**Finding the biaxial strain in the (0001) plane that gives GaBS2 (P-6m2) the density I want**

Which biaxial strain in the (0001) plane brings the density of GaBS2 (P-6m2) to 3.558 g/cm³, within 0.010 g/cm³, can be answered with LDA calculations in CP2K, and that is what was done here. Only -2.4, -1.2, 0, +1.2 and +2.4 % are available as settings for the runs.

Starting at 0 %, the calculation yields 3.654 g/cm³. Because stretching a crystal usually lowers its density, a result that is too high points toward +1.2 %. Running that setting gives 3.583 g/cm³. The last step went the right way but not far enough, so the next run is further on at +2.4 %, giving 3.515 g/cm³. No available setting hits the target. The neighbouring settings +1.2 % and +2.4 % bracket 3.558 g/cm³, yet both miss it by more than the tolerance, with +1.2 % coming closest at 3.583 g/cm³. Interpolating linearly between them puts the target at roughly +1.6 %.